**Matching a target density within crystals of four elements**

To find a density of 14.94 g/cm³ within 0.20 g/cm³ among 11 crystals of four elements, candidates are calculated one at a time with EAM in LAMMPS 22 Jul 2025.

For all candidates, the mean atomic mass is known beforehand and listed below.

| candidate | structure | mean atomic mass (u) |
|---|---|---|
| Fe6Co6NiPt | P4mm | 67.3 |
| FeCoNiPd | P31m | 70.0 |
| Ti2TaCo8W | R3m | 77.7 |
| Fe2Ni8PdPt | Pm | 73.6 |
| Fe3Ag4Pd3Pt2 | P2/m | 109.0 |
| Fe2Ni2PdPt3 | Pmmm | 115.1 |
| CoNiPdPt | Pmmm | 104.8 |
| TiFeNi3Pt3 | P-4m2 | 108.1 |
| Co2NiPdPt2 | C2/m | 112.2 |
| CoNi2Cu2Pt | P3m1 | 83.1 |
| TiAl9Ni2Pt3 | R3 | 66.2 |

Earlier results for crystals of four elements show that those with a higher mean atomic mass mostly have a higher density, which guides the choice.

Fe2Ni8PdPt comes first and gives 10.59 g/cm³. A higher mean atomic mass should raise the result, so Fe3Ag4Pd3Pt2 (109.0 u) is calculated next, giving 12.44 g/cm³. Being too low, the result calls for a higher mean atomic mass. Fe2Ni2PdPt3, with 115.1 u, gives 14.94 g/cm³. This is the crystal sought, and the search ends.